This search covers 11 crystals of space group Fm-3m. The aim is a maximum zone-centre phonon frequency without LO shift of 211 cm⁻¹, with a tolerance of 30 cm⁻¹, and the maximum zone-centre phonon frequency without LO shift is computed with PBEsol in VASP 6.6.1 for one candidate at a time.

The mean atomic mass is already known for each candidate and is listed in the table below.

| candidate | mean atomic mass (u) |
|---|---|
| YAl3 | 42.46 |
| NaScTi2O6 | 25.97 |
| Ca2ZrTiO6 | 31.52 |
| Sr2AlSbO6 | 42.00 |
| Li2PtCl6 | 46.85 |
| Rb2ZrCl6 | 52.76 |
| Sr2ZrTiO6 | 41.03 |
| Rb2LuAgI6 | 121.52 |
| Mg2HfTiO6 | 37.10 |
| Ba2ZrTiO6 | 50.97 |
| TaSn2BiO6 | 72.33 |

Among crystals of space group Fm-3m, a higher mean atomic mass has mostly gone together with a lower maximum zone-centre phonon frequency without LO shift in earlier results. That trend helps decide which candidate to try next. The search begins with Mg2HfTiO6, with a maximum zone-centre phonon frequency without LO shift of 939 cm⁻¹. Too high. We therefore moved to a higher mean atomic mass and took TaSn2BiO6, with 72.33 u. It yields 840 cm⁻¹. Since the value is too high, we picked Rb2LuAgI6, which has a higher mean atomic mass of 121.52 u. The result is 142 cm⁻¹. The search has ended without a match. Taken together, the results so far and the rule that guided the search place the wanted crystal at mean atomic mass between 72.33 u and 121.52 u, but none of the untried candidates falls in that range. The nearest result came from Rb2LuAgI6, at 142 cm⁻¹.